Progress on matching a set density of states at the Fermi level among crystals that contain niobium

We have been working through 13 crystals that contain niobium to find one with a density of states at the Fermi level of 0.28 states/eV per atom, within 0.02 states/eV per atom, by calculating the density of states at the Fermi level of each candidate in turn with PBE in VASP. We started from the known mean atomic mass of all candidates, given in the table below.

| candidate | mean atomic mass (u) |
|---|---|
| NbN (WC type) | 53.46 |
| NbSiGeC (R3m) | 51.41 |
| Nb2Si2Ge3C (Fmm2) | 58.99 |
| Ta2NbSi6 (C222) | 69.26 |
| TiNbMn2O6 (R3) | 34.66 |
| Ca2ZrNbO6 (I4/m) | 36.03 |
| TaNbSi2 (R-3m) | 82.51 |
| Ca2TiNbO6 (P4/mmm) | 31.69 |
| Nb2NiWMo4 (P4/mmm) | 101.52 |
| NbW2C3 (P-3m1) | 82.77 |
| NbMo (Cmmm) | 94.43 |
| NbV2C3 (P-3m1) | 38.47 |
| Sr2NbPbO6 (P4/mmm) | 57.13 |

Among crystals that contain niobium, a higher mean atomic mass has generally gone together with a higher density of states at the Fermi level in earlier results, so the search was steered accordingly.

For NbMo, the first candidate, the density of states at the Fermi level turned out to be 0.61 states/eV per atom. The result was too high. We therefore chose a candidate with a lower mean atomic mass, Ta2NbSi6 with 69.26 u, and obtained 0.36 states/eV per atom. A straight line through the last two results puts the target at a mean atomic mass of about 61.21 u. Of the remaining candidates, Nb2Si2Ge3C comes nearest with 58.99 u, and it gave 0.64 states/eV per atom. The result for Nb2Si2Ge3C moved away from the target, contrary to the rule of thumb, so the mean atomic mass is evidently not all that counts. We continued the search from there. With the value above the target, we moved to Ca2TiNbO6, whose mean atomic mass of 31.69 u is lower, and found 0.21 states/eV per atom. Drawing a straight line through the two most recent results points to a mean atomic mass of roughly 36.13 u. Among the candidates left, Ca2ZrNbO6 lies closest, at 36.03 u, and its calculation returned 0.28 states/eV per atom. The search therefore stopped with this crystal as the one being looked for.